The candidates are 8 sheets that contain tellurium, and the target is an effective electron mass of 0.075 mₑ, within 0.009 mₑ. Calculations with LDA in CP2K 2026.2 treat them one at a time. Structural relaxation preceded these calculations and used PBE+D3(BJ).

The following table collects the minimum direct gap of each candidate from earlier calculations.

| candidate | form | minimum direct gap (eV) |
|---|---|---|
| InBi2SbTe4S2 | 2 layers | 0.6 |
| BiSbTe2Se | 3 layers | 0.3 |
| BiSbTe3 | 3 layers | 0.3 |
| CuTe2Cl | single layer | 1.0 |
| Sb2Te3 | single layer | 0.8 |
| In6TeSe4S | 2 layers | 1.0 |
| InBi2SbTe6 | single layer | 0.9 |
| In3TeSeS | 2 layers | 1.0 |

The choice is guided by earlier results for sheets that contain tellurium: in these, a larger minimum direct gap mostly comes with a larger effective electron mass. First, InBi2SbTe6 is calculated, giving an effective electron mass of 0.312 mₑ. This is too high, so a crystal with a smaller minimum direct gap is next: Sb2Te3, with 0.8 eV. It gives 0.117 mₑ. Since the result exceeds the target, the next choice is InBi2SbTe4S2, whose minimum direct gap of 0.6 eV is smaller. It yields 0.128 mₑ. The result for InBi2SbTe4S2 moved away from the target, against the rule of thumb, so the minimum direct gap is not all that matters. The search continues. With the result above the target, the search moves to a smaller minimum direct gap and takes BiSbTe2Se (0.3 eV), which gives 0.079 mₑ. This is the crystal that matches 0.075 mₑ, found after four runs.